## Which of the crystals that contain oxygen has the wanted refractive index

The question is this. Which of 12 crystals that contain oxygen has a refractive index of 1.979, within 0.030? The refractive index is calculated for one candidate at a time, with PBEsol in VASP.

Each candidate's band gap is available from earlier calculations. These values appear in the table that follows.

```json
[
  {"candidate": "SrZrSeO2", "structure": "P4/mmm", "band gap (eV)": 1.8},
  {"candidate": "Ba2TaAsO6", "structure": "Fm-3m", "band gap (eV)": 2.2},
  {"candidate": "CaO", "structure": "rock salt", "band gap (eV)": 3.5},
  {"candidate": "Ca2TaAlO6", "structure": "Fm-3m", "band gap (eV)": 3.5},
  {"candidate": "Ba2LaNbO6", "structure": "Fm-3m", "band gap (eV)": 3.1},
  {"candidate": "CO2", "structure": "I-42d", "band gap (eV)": 7.6},
  {"candidate": "HfTiO4", "structure": "F-43m", "band gap (eV)": 4.1},
  {"candidate": "Mg2GeSnO6", "structure": "C2/m", "band gap (eV)": 2.3},
  {"candidate": "SiO2", "structure": "Ama2", "band gap (eV)": 5.7},
  {"candidate": "MgZn2O3", "structure": "I-4m2", "band gap (eV)": 1.4},
  {"candidate": "K2BaMgP2O8", "structure": "P-3m1", "band gap (eV)": 5.4},
  {"candidate": "HfSi2GeO8", "structure": "C2/m", "band gap (eV)": 3.2}
]
```

Earlier results suggest a rule that holds for crystals that contain oxygen. Where the band gap is larger, the refractive index is mostly lower. We follow this rule in choosing candidates.

A first calculation, for SiO2, gives a refractive index of 1.485. The result lies below the target. We therefore turn to a crystal with a smaller band gap: Ba2LaNbO6, at 3.1 eV. Its value is 2.211. A straight line through the two latest results suggests a band gap of about 3.9 eV. Since HfTiO4 lies nearest, at 4.1 eV, it is calculated next. The value is 1.646. This is too low. The next candidate should have a smaller band gap. We take HfSi2GeO8, with a band gap of 3.2 eV. It gives 2.042. The value is too high. A larger band gap is called for, so CaO comes next (3.5 eV). The result is 1.963. With this result the target is met. The search ends here.